The target was a mean nearest-neighbour distance of 1.977 Å, with a tolerance of 0.040 Å, and the candidates were 11 crystals that contain zinc. Each run used MACE-MPA-0 in MACE 0.3.16 and covered a single candidate.

The mean atomic mass of each candidate was already known and was listed in the table below.

```
candidate       structure  mean atomic mass (u)
Ba2Ca2ZnPd3O8      P4/mmm                    54
ZnTe            NiAs type                    96
Na2ZnSiO4          C222_1                    25
Ba3Zn3AsPTeO14         P3                    46
SmZnSi             P4/nmm                    81
Na2ZnFeAs2          P-4m2                    53
ZnO              wurtzite                    41
HfZnO3                R32                    58
Mg3ZnO4              Cmmm                    25
ZnPb5Te6             C2/m                   156
Zn2SeS               P3m1                    60
```

Among crystals that contain zinc, earlier results showed that the mean nearest-neighbour distance was mostly larger where the mean atomic mass was higher. The search followed this trend.

The first candidate was Na2ZnSiO4, whose mean nearest-neighbour distance came out as 1.858 Å.

Since the value was below the target, the search moved to a higher mean atomic mass with ZnO, at 41 u, which gave 2.003 Å.

With the value inside the tolerance around the target of 1.977 Å, this crystal was the answer, found after two runs.